Finding a target band gap among crystals that contain potassium

Goal: among 16 crystals that contain potassium, one with a band gap of 6.160 eV, within 0.200 eV. I run r2SCAN in VASP on the candidates one after the other. The structures are not relaxed at this level. I took them from a PBEsol relaxation done beforehand. The mean atomic mass is already known for every candidate and is listed below.

\begin{tabular}{lrr}
\hline
candidate & structure & mean atomic mass (u) \\
\hline
KLaRu2O6 & P4/mmm & 47.6 \\
KCrAs2O7 & C2 & 32.1 \\
KLiNb2O6 & R3 & 32.8 \\
KScPb2O6 & Amm2 & 59.4 \\
CsKMnF4 & I4mm & 43.3 \\
KCaZrNbO6 & F-43m & 35.9 \\
K5AgS3 & P-62m & 44.4 \\
K2OsBr3Cl3 & Fmm2 & 68.3 \\
Cs3KIBrCl2 & P4/mmm & 89.4 \\
K2NaAlF6 & Fm-3m & 24.2 \\
KNbCuN2 & P-4m2 & 44.7 \\
K2AlInTe4 & I-42m & 91.3 \\
KClO4 & I4\_1/a & 23.1 \\
KGdTe2 & R-3m & 112.9 \\
KLaTi2O6 & I-42m & 37.0 \\
KAl2TlCl8 & Cmmm & 48.4 \\
\hline
\end{tabular}

For crystals that contain potassium, earlier results suggest that when the mean atomic mass is higher, the band gap is mostly smaller. That guides my next pick.

Starting with KLaTi2O6, I get a band gap of 2.418 eV. That falls short, so I went to a lower mean atomic mass with KClO4 (23.1 u): 6.184 eV. Good enough: this crystal meets the target, and it took two runs.